Among 10 crystals that contain strontium, one with a mean nearest-neighbour distance of 2.90 Å, within 0.03 Å, is sought. The mean nearest-neighbour distance is calculated for one candidate at a time at the r2SCAN level with VASP 6.6.1.

Known values of the mean atomic mass are given for all candidates in the following table.

| candidate | structure | mean atomic mass (u) |
|---|---|---|
| Sr2NiTeO6 | I4/m | 45.8 |
| SrAsH | R3m | 54.5 |
| Sr2SiGeO6 | Pmma | 37.2 |
| Sr2CdPt2 | Immm | 135.6 |
| Sr3Si6N2O12 | P-3 | 28.3 |
| SrCaHf2O6 | P4mm | 58.1 |
| BaSrIrO4 | I4mm | 68.7 |
| NaSrSn2O6 | Cmmm | 44.4 |
| SrTi2PbO6 | P4/mmm | 48.7 |
| Sr2Cl2O | Cmmm | 52.4 |

For crystals that contain strontium, it is known from earlier results that the mean nearest-neighbour distance is mostly larger where the mean atomic mass is higher. This relation is applied when candidates are chosen.

For Sr3Si6N2O12, chosen as the starting candidate, the mean nearest-neighbour distance is found to be 1.76 Å. A higher mean atomic mass is sought next because the value is too low, and Sr2CdPt2, with a mean atomic mass of 135.6 u, gives 2.92 Å. With this value, the target of 2.90 Å is reached, and this crystal was taken as the answer after two runs.